Goal: find the pressure at which the volume per atom of K3LiO2 (Pn-3m) reaches 17.267 Å³, within 0.200 Å³. Calculated with PBEsol in CP2K. Settings are limited to 0, 4, 8, 12 and 16 GPa. Other values cannot be run.

First calculation at 0 GPa gives 19.045 Å³. Value too high at this point. Pressure lowers the volume per atom, so we try 8 GPa next. The run gives 16.251 Å³.

A line through the last two points hits the target near 5.1 GPa. Closest option is 4 GPa. Got 17.374 Å³. This meets the target of 17.267 Å³. Done after three runs.